**Selecting one of the crystals of space group P4_2/nmc by its band gap**

Among 10 crystals of space group P4_2/nmc, one is sought whose band gap lies within 0.200 eV of 5.170 eV. Each candidate is calculated in turn with r2SCAN in VASP.

Values of formation energy from earlier calculations are given for all candidates in the table below.

| candidate | formation energy (eV/atom) |
|---|---|
| Cd3As2 | −0.1751 |
| SnO2 | −1.7233 |
| ZrS2 | −1.5800 |
| ZrSe2 | −1.2902 |
| Pb2OF2 | −2.1377 |
| TiO2 | −3.2452 |
| Mg3As2 | −0.7802 |
| HfO2 | −3.8790 |
| Zn3As2 | −0.2171 |
| ZrO2 | −3.7767 |

Among crystals of space group P4_2/nmc, earlier calculations indicate that a higher formation energy usually goes with a smaller band gap, and the search is guided accordingly. The first candidate is ZrS2, and its band gap comes out at 1.142 eV. This is too low, so a crystal with a lower formation energy is taken next: HfO2, with −3.8790 eV/atom. It gives 5.287 eV. This crystal meets the target of 5.170 eV, which concludes the search after two runs.